## Volume per atom across a set of crystals that contain scandium

The aim is to find, among 17 crystals that contain scandium, one with a volume per atom of 10.720 Å³ within 0.500 Å³. Candidates are calculated one after the other with PBE in VASP 6.6.1. The table below gives the known mean atomic mass of every candidate.

```
candidate               mean atomic mass (u)
YScBN3 (C2/m)                           31.1
Tb3Sc2Mn9Si7 (Pm)                       59.9
ScRe5Sn2C2 (I4/mmm)                    123.7
ScIn2Fe4Ag2 (P6_3/mmc)                  79.3
YSc3AlN5 (Imm2)                         32.1
Sc2CuSnN4 (P-6m2)                       41.0
LaScNb2O8 (C2)                          41.5
ScInO3 (C2/m)                           41.6
LiScS2 (P3m1)                           29.0
ScGa2InSe6 (P-3m1)                      77.3
YSc4Ga2InN8 (C222)                      39.7
RbScFeN2 (P-4m2)                        42.9
ScBN2 (R-3m)                            20.9
Ba2ScTaO6 (P4/mmm)                      59.7
LuScTi2O6 (P-3m1)                       41.2
ScAgPBr (R3m)                           65.9
Sc2InNi2 (P4/mbm)                       64.4
```

The choice is guided by earlier results for crystals that contain scandium, in which a higher mean atomic mass mostly coincides with a larger volume per atom.

Starting with Sc2InNi2, the result is 17.276 Å³.

This lies above the target. With its lower mean atomic mass of 31.1 u, YScBN3 is calculated next and gives 11.052 Å³.

This crystal meets the target of 10.720 Å³ within the tolerance, and the search stops.